The question is at which biaxial strain in the (001) plane the band gap of Ge4Se3S (Pm) reaches 0.437 eV, within 0.020 eV. We answer it with LDA calculations in GPAW 26.7.0. The structures used here were first relaxed with rev-vdW-DF2. The tabulated values were then calculated on those fixed structures. Only the settings -2.4, -1.6, -0.8 and 0 % can be used here, so any value in between has to be judged from these runs.

We start at -0.8 %. This gives 0.606 eV. That is too high, and a single run does not tell us which way to move. A second run at -1.6 % gives 0.427 eV. That result is close enough to the target, and the search ends.